## On the pressure required for a prescribed lattice parameter c of Ti (P6/mmm)

We determine the pressure at which the lattice parameter c of Ti (P6/mmm) reaches 2.74 Å to within 0.01 Å, using spline MEAM calculations performed with LAMMPS. In the present work, only the settings 0, 3, 6 and 12 GPa were accessible to calculation.

The first run, at 6 GPa, gives 2.78 Å. The current value is too high. As pressure usually shortens the lattice parameters, the appropriate next setting is 12 GPa, for which the calculation returned 2.75 Å. The value thus meets the target of 2.74 Å within the stated tolerance, and the search ends here after two runs.